Which of 13 crystals that contain carbon has a density of 7.215 g/cm³, within 0.200 g/cm³? The density is calculated with PBE+D3(BJ) in the unnamed code, one candidate at a time. The mean atomic mass is already known for each candidate and is listed below.

| candidate | structure | mean atomic mass (u) |
|---|---|---|
| NbSbC2 | R3m | 60 |
| GeSiC2 | P-6m2 | 31 |
| SiC | P6_3mc | 20 |
| SiC | wurtzite | 20 |
| TaSbC2 | R3m | 82 |
| LiH3CO3 | Pna2_1 | 9 |
| SiGe3C4 | P3m1 | 37 |
| Ti2CS2 | I4/mmm | 34 |
| NbBiC2 | P6_3mc | 81 |
| ZnSiCS | R3m | 34 |
| ScInCS | P3m1 | 51 |
| Si2SnTe8C | P3m1 | 101 |
| VSnPbC | Pmm2 | 97 |

Previous calculations on crystals that contain carbon show a tendency for the density to be higher when the mean atomic mass is higher, and this informs the selection.

1. The calculation for SiC (wurtzite), the first candidate, gives a density of 3.238 g/cm³.
2. As the value is below the target, TaSbC2 is tried next, having a higher mean atomic mass (82 u). It yields 7.489 g/cm³.
3. A straight line through the last two results puts the target at a mean atomic mass of about 78 u. Of the candidates left, NbBiC2 comes nearest (81 u), and it gives 7.318 g/cm³.

This lies within the tolerance of the target, and the crystal is the one looked for. The search ends after three runs.